# Density of SnSiO4 (Cmmm) as a function of biaxial strain in the (100) plane: locating a target value

For SnSiO4 (Cmmm), the biaxial strain in the (100) plane is sought at which the density equals 5.902 g/cm³ within 0.010 g/cm³. The search uses CHGNet 0.3.0+D3(BJ) as implemented in the chgnet package. Runs may be carried out at -1.6, -0.8, 0, +0.8 and +1.6 %, and at no other settings.

Starting at 0 % yields 5.843 g/cm³. It is known that stretching a crystal usually lowers its density. With the present value too low, the search therefore moves to -1.6 %, which returns 5.976 g/cm³. A straight line through the last two runs reaches the target at about -0.71 %. The nearest available setting is -0.8 %, which gives 5.907 g/cm³. This is within tolerance of the target, so the search ends here.